This search goes through 12 crystals that contain strontium, calculating the mean nearest-neighbour distance of each in turn with PET-MAD-S 1.6 in UPET, until one reaches 2.6961 Å within 0.0600 Å. Listed below: the known mean atomic mass of all candidates.

| candidate | structure | mean atomic mass (u) |
|---|---|---|
| BaSrMgWO6 | F-43m | 53 |
| SrTaNO2 | Pmc2_1 | 63 |
| Sr2ZrSnO6 | I4/m | 48 |
| Sr3In | Fm-3m | 94 |
| BaSrTa2O6 | P4/mmm | 68 |
| BaSrPb6 | Fm-3m | 184 |
| Na4SrCS | P-6m2 | 32 |
| BaSr2CdSiGe4 | Cm | 83 |
| Sr2ScTaO6 | P4/mmm | 50 |
| Ba2SrWO6 | R-3 | 64 |
| Sr2BrN | R-3m | 67 |
| KSr2AsI2 | P-6m2 | 91 |

Among crystals that contain strontium, earlier results show that a higher mean atomic mass mostly goes with a larger mean nearest-neighbour distance, and the choice follows this.

The first candidate is Sr3In, and its mean nearest-neighbour distance comes out as 3.7124 Å. That is too high, so a crystal with a lower mean atomic mass is next: Na4SrCS, whose mean atomic mass is 32 u. It gives 2.7020 Å. That matches the target of 2.6961 Å, so this is the crystal the search was looking for. Total: two runs.